Among 11 crystals that contain titanium, I want the one whose refractive index comes to 2.0 within 0.1. The refractive index is calculated with PBEsol in VASP, candidate by candidate. Table of minimum direct gap for the candidates, taken from earlier calculations:

```json
[
  {"candidate": "BaSrTiO4", "structure": "I4mm", "minimum direct gap (eV)": 2.0},
  {"candidate": "TiPtGe", "structure": "half-Heusler", "minimum direct gap (eV)": 1.8},
  {"candidate": "Ti2GeO6", "structure": "C222", "minimum direct gap (eV)": 3.7},
  {"candidate": "HfTiO4", "structure": "P4/nbm", "minimum direct gap (eV)": 3.0},
  {"candidate": "HfTi2SnO8", "structure": "P2", "minimum direct gap (eV)": 3.2},
  {"candidate": "TiSnO3", "structure": "Amm2", "minimum direct gap (eV)": 1.9},
  {"candidate": "HfTiSn2O6", "structure": "Amm2", "minimum direct gap (eV)": 1.9},
  {"candidate": "TiSiO4", "structure": "I-4m2", "minimum direct gap (eV)": 2.4},
  {"candidate": "Mg2TiSiO6", "structure": "R3", "minimum direct gap (eV)": 3.5},
  {"candidate": "ZrTi2O6", "structure": "C2", "minimum direct gap (eV)": 3.8},
  {"candidate": "CsTiTlBr6", "structure": "P3m1", "minimum direct gap (eV)": 1.5}
]
```

Earlier results for crystals that contain titanium show that those with a larger minimum direct gap mostly have a lower refractive index. I use this to choose the next candidate.

I begin with HfTiSn2O6 and get 2.6.

Above target, so I go to TiSiO4, with a larger minimum direct gap of 2.4 eV, and get 2.2.

The result is too high. Next is HfTiO4, with a minimum direct gap of 3.0 eV, which is larger. It gives 2.5.

For HfTiO4 the value went the wrong way despite its minimum direct gap, so the rule of thumb does not hold every time. The search continues. Since the value is too high, I pick Mg2TiSiO6, whose minimum direct gap is larger at 3.5 eV. Result: 2.0.

It matches 2.0 within the tolerance, so this is the crystal I wanted.